# Searching among indium-doped crystals for a given change in volume per atom

The question was which of 13 indium-doped crystals would reach a change in volume per atom of 4.9 %, to within 0.2 %. To answer it, the change in volume per atom was calculated for one candidate after another with r2SCAN, using GPAW.

Before the search, the distance to the site's neighbours of each candidate was collected from earlier calculations:

```
candidate  crystal structure                      defect  mean distance to neighbours (Å)
CaMgFeH6               F-43m  In-doped, cell of 36 atoms                           1.9032
Si3N4                 P6_3/m  In-doped, cell of 28 atoms                           2.0181
Ti3Al               P6_3/mmc  In-doped, cell of 24 atoms                           2.9058
MgCu4Sn                F-43m  In-doped, cell of 24 atoms                           2.9712
ZnCdHgTe3               P3m1  In-doped, cell of 24 atoms                           2.8756
AlGeP                   P3m1  In-doped, cell of 24 atoms                           2.5758
ZnCd3O4                P-43m  In-doped, cell of 32 atoms                           2.0789
Ga5Pd                 I4/mcm  In-doped, cell of 24 atoms                           2.8422
Ge4SnC                  P3m1  In-doped, cell of 24 atoms                           2.5749
Nb3Al                  Pm-3n  In-doped, cell of 32 atoms                           2.9719
Ge2SnTe3                  Cm  In-doped, cell of 24 atoms                           3.1572
HfZn2            cubic Laves  In-doped, cell of 24 atoms                           2.6830
HfGeSn2O8               Immm  In-doped, cell of 24 atoms                           2.1329
```

The choice was guided by earlier results for indium-doped crystals, in which a larger distance to the site's neighbours was mostly found together with a smaller change in volume per atom.

For the first candidate, In-doped CaMgFeH6, the change in volume per atom was 7.9 %.

To bring the value down, a candidate with a larger distance to the site's neighbours was needed. The choice was In-doped Ge4SnC, at 2.5749 Å, and its result was −0.7 %.

From a straight line through the last two results, the target corresponded to a distance to the site's neighbours of about 2.1375 Å. Among the candidates left, In-doped HfGeSn2O8 was nearest at 2.1329 Å. Its result was 1.5 %.

Because the result was too low, the search turned to a smaller distance to the site's neighbours. In-doped Si3N4, with a distance to the site's neighbours of 2.0181 Å, gave 4.9 %.

This crystal was therefore the one sought, found after four runs.